The biaxial strain in its plane at which the work function of MoS2 (single layer) equals 5.677 eV within 0.007 eV is sought. Calculations are carried out with PBEsol in GPAW 26.7.0. Only the settings -1, -0.5, 0, +0.5 and +1 % are available for runs.

The first run is made at 0 % and gives 5.749 eV. The result is too high, and one run does not show which way the setting should be changed. A second run is therefore made at -0.5 %, giving 5.713 eV. The last two runs are joined by a straight line, which meets the target at roughly -1.00 %. A run at -1 %, the nearest available setting, yields 5.673 eV. With this result inside the tolerance, the search is complete after three runs.

The runs are summarized in the following table in chronological order.

| strain (%) | work function (eV) |
|---|---|
| 0 | 5.749 |
| -0.5 | 5.713 |
| -1 | 5.673 |